I want to find the share of In replaced by Ga at which InAs (zinc blende) has a mean nearest-neighbour distance of 2.60 Å, to within 0.02 Å. The runs use PBEsol in CP2K 2026.2. Runs are possible only at the following settings: 0, 25, 50, 75 and 100 %.

Starting at 50 %, the calculation gives 2.53 Å. That is too low. With one run it is not yet clear which way to go, so a second run is made at 100 %. It gives 2.47 Å.

The direction was wrong. On the other side, at 25 %, the value is 2.56 Å. The value changed the right way but not enough, so I go on to 0 %, which gives 2.66 Å. No setting reaches the target of 2.60 Å within the tolerance. The neighbouring settings 0 % and 25 % give results on either side of it, but neither is close enough. The closest is 25 %, with 2.56 Å. A straight line between the two results reaches the target at about 15 %.